Selecting among crystals that contain indium by minimum direct gap

Using LDA in SIESTA, we calculate the minimum direct gap of 12 crystals that contain indium one by one until a value of 0.73 eV, within 0.04 eV, is found. All structures used here were relaxed beforehand with PBE+D3(BJ). The mean atomic mass, known beforehand for all candidates, is given in the table below.

| candidate | mean atomic mass (u) |
|---|---|
| Ga7InSe8 (P3m1) | 77 |
| Ga7InS8 (P3m1) | 54 |
| In4Se3S (P3m1) | 91 |
| GaInS2 (R3m) | 62 |
| Ga3InSe2S2 (P3m1) | 68 |
| GaIn3Se3S (Pm) | 85 |
| Ga7InTe8 (P3m1) | 101 |
| LiInPCl (R3m) | 47 |
| Ga6In6TeSe9S2 (P31m) | 84 |
| GaInSeS (R3m) | 74 |
| Al2Ga5InSe8 (P3m1) | 72 |
| Ga3In3Te2Se4 (Cm) | 94 |

Earlier results for crystals that contain indium show that those with a higher mean atomic mass mostly have a smaller minimum direct gap. This guides the choice of candidates.

1. Ga7InS8 is calculated first and gives a minimum direct gap of 1.20 eV.
2. Since the result exceeds the target, the next candidate has a higher mean atomic mass. This is GaInSeS (74 u), which gives 0.57 eV.
3. The linear estimate from the last two results places the target near a mean atomic mass of 69 u. The closest remaining candidate is Ga3InSe2S2, at 68 u, which yields 0.76 eV.

The search is thus complete after three runs, with this crystal as the result.